Reaching a target band gap in ZnS (wurtzite) by varying the biaxial strain in the (10-10) plane

Goal: a band gap of 2.159 eV for ZnS (wurtzite), within 0.010 eV, by choosing the biaxial strain in the (10-10) plane. Method: PBEsol, run in FLEUR. Runs are available only at -0.75, 0, +0.75 and +1.5 %.

First run: at +0.75 %, the result is 2.063 eV.

The value lies below the target. One point does not fix the direction. So we try 0 % next, which gives 2.154 eV.

This falls within the tolerance. No further runs are needed.